The task is to find, among 13 crystals of space group I-4m2 that contain selenium, one with a transverse speed of sound of 1.679 km/s, within 0.030 km/s. Candidates are calculated one by one with PBEsol in VASP 6.6.1.

Earlier calculations give the volume per atom for each candidate. The values are listed below.

```
candidate   volume per atom (Å³)
Cd2HgTe2Se                32.292
In2AgAsSe2                27.668
Al2AgAsSe2                23.756
Zn2HgSe2S                 23.284
Sc2AgAsSe2                26.893
Be5SeS4                   14.701
Ga2AgAsSe2                23.846
MgCd4Se5                  27.801
Cd5TeSe4                  29.378
Cd3Se2S                   27.049
Zn3Te2Se                  26.043
MgZn2Se2S                 22.448
Mg3Hg2Se5                 27.268
```

Earlier work on crystals of space group I-4m2 that contain selenium links volume per atom to transverse speed of sound. A larger volume per atom mostly comes with a lower transverse speed of sound. The choice of candidates follows this.

The search begins with Cd3Se2S. The result is 1.721 km/s. This is too high. The next candidate should have a larger volume per atom. Mg3Hg2Se5, at 27.268 Å³, gives 1.662 km/s. This is within the tolerance. The search is complete.